Dependence of the mean nearest-neighbour distance of Si2GeSn (P-4m2) on biaxial strain in the (110) plane

At which biaxial strain in the (110) plane does Si2GeSn (P-4m2) attain a mean nearest-neighbour distance of 2.477 Å, to within 0.001 Å? This was determined from PBEsol calculations performed with GPAW. Calculations are available only at the following settings: -1, -0.5, 0, +0.5 and +1 %.

The first setting, 0 %, gives a value of 2.472 Å.

It is known that stretching a crystal usually moves its atoms apart. As the value so far was too low, the search moved to +0.5 %, where the result was 2.477 Å. The tolerance is thus satisfied, and the search terminates after two runs.